We want a minimum direct gap of 2.14 eV for Hf3Se5S (R3), within 0.01 eV. The setting to change is the biaxial strain in the (0001) plane. All runs are HSE06@PBE calculations in GPAW. The structures used here come from an earlier relaxation with r2SCAN+D3(BJ). The available settings are -1, -0.5, 0, +0.5 and +1 %. Runs at any other setting are not possible.

The first run, at -0.5 %, gives 2.08 eV. We are below the target. To find the direction, we also run at +0.5 %. This gives 2.13 eV. The result lies within the tolerance of the target value. We stop.